One of 10 crystals that contain arsenic is wanted whose effective electron mass is 0.158 mₑ within 0.030 mₑ. The effective electron mass comes from r2SCAN+D3(BJ) runs in GPAW, one crystal per run. The candidates and their minimum direct gaps, as obtained in earlier calculations:

```
candidate      structure  minimum direct gap (eV)
AsCl3         P2_12_12_1                     4.49
Al4AsP3             P3m1                     2.57
AsS               P2_1/c                     2.01
In3AsP2             Imm2                     0.75
Ga4As3P               Cm                     1.24
Mg2AsI               R3m                     1.29
AlGa2As3           I-4m2                     1.47
Al3InAs2P2          P3m1                     1.49
Al3Sb2As            P3m1                     0.93
LiZnAs      half-Heusler                     1.34
```

In earlier results for crystals that contain arsenic, minimum direct gaps and effective electron masses mostly rise together: a larger minimum direct gap, a larger effective electron mass. The selection follows this trend.

Starting with AsS, the effective electron mass comes out at 0.827 mₑ. The result is above the target. We move to a smaller minimum direct gap and take In3AsP2 (0.75 eV), which gives 0.055 mₑ. A straight line through the last two results puts the target at a minimum direct gap of about 0.92 eV. Nearest among the rest is Al3Sb2As (0.93 eV), which gives 0.144 mₑ. The crystal fits the target 0.158 mₑ. The search is finished.